Adjusting the mean nearest-neighbour distance of Bi3SbTe6 (single layer) by varying the biaxial strain in its plane

We wish to determine the biaxial strain in its plane that brings the mean nearest-neighbour distance of Bi3SbTe6 (single layer) to 3.0913 Å, to within 0.0007 Å. The calculations are made in UPET 0.3.1 with PET-OMat-S. Only the settings 0, +0.5, +1 and +2 % are available for the calculations.

Our starting point is 0 %, which gives 3.0835 Å. The value so far is too low. We know that stretching a crystal usually moves its atoms apart, so the next setting to try is +1 %. It gives 3.0910 Å. This is within the tolerance of the target, so the search ends here after two runs.